## Worked example: searching films with (110) faces for a given ionisation energy

We are given 13 films with (110) faces and need one with an ionisation energy of 5.43 eV, to within 0.10 eV. Candidates are calculated one by one using LDA in GPAW.

Here are the candidates together with their mean nearest-neighbour distance, taken from earlier calculations.

\begin{tabular}{lrrr}
\hline
candidate & crystal structure & film & mean nearest-neighbour distance (Å) \\
\hline
InCuTe2(110) & I-42d & 4.3 Å & 2.535 \\
InAlN2(110) & I-42d & 4.9 Å & 1.873 \\
GaP(110) & zinc blende & 7.7 Å & 2.331 \\
ZrO2(110) & I4\_1/amd & 5.6 Å & 1.937 \\
GaCuSe2(110) & I-42d & 3.9 Å & 2.324 \\
ZrSiO4(110) & I4\_1/amd & 7.0 Å & 1.717 \\
CuPN2(110) & I-42d & 9.3 Å & 1.706 \\
Sc2InN3(110) & I4/mmm & 4.5 Å & 2.133 \\
Na2S(110) & antifluorite & 11.3 Å & 2.719 \\
ZnGeAs2(110) & I-42d & 7.9 Å & 2.383 \\
K2Se3(110) & Cmc2\_1 & 6.0 Å & 2.691 \\
BeSe(110) & zinc blende & 5.4 Å & 2.153 \\
ZnTe(110) & zinc blende & 4.2 Å & 2.517 \\
\hline
\end{tabular}

To guide the choice, we use a trend from earlier results for films with (110) faces: those with a larger mean nearest-neighbour distance mostly have a lower ionisation energy.

Starting with Na2S(110), the calculation gives an ionisation energy of 4.79 eV. Too low, then. Next is ZnTe(110), whose mean nearest-neighbour distance of 2.517 Å is smaller, and it yields 5.47 eV. Since this crystal meets the target, the search is complete after two runs.